A search of crystals with the half-Heusler structure by longitudinal speed of sound

I used PET-MAD-S 1.6 in UPET to find which of 12 crystals with the half-Heusler structure reaches a longitudinal speed of sound of 5.88 km/s. The tolerance was 0.06 km/s, and each run covered one candidate.

Here is the mean nearest-neighbour distance of each candidate, taken from earlier calculations.

```
candidate,mean nearest-neighbour distance (Å)
ScAuSn,2.7982
HfPdSn,2.7355
YPdBi,2.8945
InPtSn,2.7804
ZrPdSn,2.7511
NaBeAs,2.5195
YPdGe,2.7687
YInPd,2.8800
HfRuTe,2.7145
SnNF,2.2553
ScAuGe,2.7035
TiPdSn,2.6741
```

Earlier results for crystals with the half-Heusler structure show that those with a larger mean nearest-neighbour distance mostly have a lower longitudinal speed of sound. I used that to choose among the candidates. ScAuGe came first. Its longitudinal speed of sound is 4.20 km/s. That is too low. So the next candidate has a smaller mean nearest-neighbour distance: SnNF, at 2.2553 Å. It gives 5.92 km/s. That settles it, after two runs in total.